The question here is which of 16 crystals that contain silicon has a density of 3.8 g/cm³, to within 0.1 g/cm³. We calculate the density for one candidate at a time with r2SCAN in VASP 6.6.1.

We already have the mean atomic mass for all the candidates. It is given in the table below.

```
candidate            mean atomic mass (u)
Si8GeSn3 (C2)                       54.45
SiGe4C5 (Cm)                        37.87
Si3Bi5 (Pm-3m)                     141.14
Y2SiGeO7 (Cm)                       35.50
SiGe2Sn3N8 (Pm)                     45.82
Ti2SiGeO8 (I-4m2)                   27.04
Si5Ge6Sn (P3m1)                     57.91
VSiGe (Fdd2)                        50.55
Ni3Ru2Si10 (Immm)                   43.94
CoNi2RuSi8 (Cmmm)                   41.84
Zr2TiNbSi2C2 (Pmm2)                 50.43
VSi2 (I4/mmm)                       35.70
Cu2HgSiTe4 (I-42m)                 108.27
Si2GeC (P-4m2)                      35.20
CaSi2 (P4_332)                      32.08
Si5Ge (I-4m2)                       35.51
```

The choice is guided by earlier results for crystals that contain silicon, in which candidates with a higher mean atomic mass mostly have a higher density. A first calculation, for Cu2HgSiTe4, yields a density of 6.4 g/cm³. This is above the target, so we move to a crystal with a lower mean atomic mass, namely Si8GeSn3 (54.45 u), which gives 3.8 g/cm³. This crystal is the one sought, which ends the search after two runs.